At which share of Ge replaced by Hf does the heat capacity at 300 K of GeO2 (rutile) come to 17.4 J/(K·mol of atoms), within 0.1 J/(K·mol of atoms)? Calculations with PBEsol in VASP answer the question. A run is possible at 0, 25, 50, 75 and 100 %, and at no setting in between or beyond.

The first run, at 75 %, gives 19.0 J/(K·mol of atoms). The value lies above the target. A single run cannot tell the direction, so we try 100 % next and obtain 19.3 J/(K·mol of atoms). That step points the wrong way, so we try 50 %, on the other side, and obtain 18.8 J/(K·mol of atoms). We keep the direction and extend the step to 0 %, which returns 17.5 J/(K·mol of atoms). That matches the target of 17.4 J/(K·mol of atoms) within the tolerance, and the search ends after four runs.

The table below gives each run in the sequence in which it took place.

\begin{tabular}{lr}
\hline
share replaced (\%) & isobaric heat capacity at 300 K (J/(K·mol of atoms)) \\
\hline
75 & 19.0 \\
100 & 19.3 \\
50 & 18.8 \\
0 & 17.5 \\
\hline
\end{tabular}